# Tuning the mean nearest-neighbour distance of Au2Bi (cubic Laves) through the pressure

The aim of this part of the work was to locate the pressure for which the mean nearest-neighbour distance of Au2Bi (cubic Laves) equals 2.9423 Å within a tolerance of 0.0020 Å. The calculations were carried out with LDA in GPAW 26.7.0. Since runs are possible only at 0, 2, 4 and 6 GPa, the answer is restricted to these values.

We began at 0 GPa, where the calculation yields 2.9564 Å.
It is known that pressure usually brings the atoms closer together. As the current result was too high, this pointed to 2 GPa as the next setting, and the run there gave 2.9422 Å.
This value lies within the tolerance, so the search was complete after two runs.